This search targets a lattice parameter c of 10.3248 Å, within 0.0020 Å, for NbN (I4_1md). The variable is the share of Nb replaced by Ta, and PBE calculations in the unnamed code supply each value. Only the settings 0, 25, 50, 75 and 100 % enter the calculations, so the answer must come from among them.

We begin at 50 % and obtain 10.3120 Å. The value lies below the target. One run alone does not reveal the direction, so we try 0 % next and obtain 10.3362 Å.

From the last two runs, a linear estimate gives about 24 %. The nearest setting we can use is 25 %, which yields 10.3249 Å. This is within the tolerance of the target value, so the search ends.